This section identifies a crystal among 9 crystals of space group P-1 whose formation energy equals -2.1238 eV/atom within 0.0700 eV/atom. Each candidate is calculated in turn with PBEsol in the unnamed code.

The table below lists the mean atomic mass, which we know in advance for all candidates.

| candidate | mean atomic mass (u) |
|---|---|
| TaVSe5 | 89.54 |
| SiGeSn2O8 | 38.84 |
| Zr3HfSi8 | 56.40 |
| HfTa2Nb2C5 | 78.63 |
| TaVO5 | 44.56 |
| NbAsO4 | 38.64 |
| Na4Ag5P3 | 60.35 |
| TaVS5 | 56.03 |
| Al2AgAu | 89.70 |

Among crystals of space group P-1, earlier results indicate that the mean atomic mass and the formation energy mostly rise together, with a higher mean atomic mass pointing to a higher formation energy. This guides the search.

Our first calculation, for TaVS5, gives -0.7550 eV/atom. The value exceeds the target. We therefore choose NbAsO4, whose mean atomic mass is lower at 38.64 u, and obtain -2.0808 eV/atom. This crystal fulfils the criterion, which concludes the search.